This section determines, by calculation with PET-MAD-S 1.6 in UPET, the pressure that gives Sr4CdHgGe2 (R-3m) a density of 5.720 g/cm³ to within 0.030 g/cm³. At settings other than 0, 1, 2 and 4 GPa, no runs could be done.

The first run, at 0 GPa, gives 5.578 g/cm³.

The current result is too low, and pressure raises the density. This fixes the side on which the next setting is chosen. At 2 GPa the calculation gives 5.880 g/cm³.

A linear estimate from the last two results places the target near 0.9 GPa. The run is made at 1 GPa, the closest available setting, and yields 5.735 g/cm³.

At 1 GPa the value is 5.735 g/cm³, which satisfies the target. In all, three runs were required.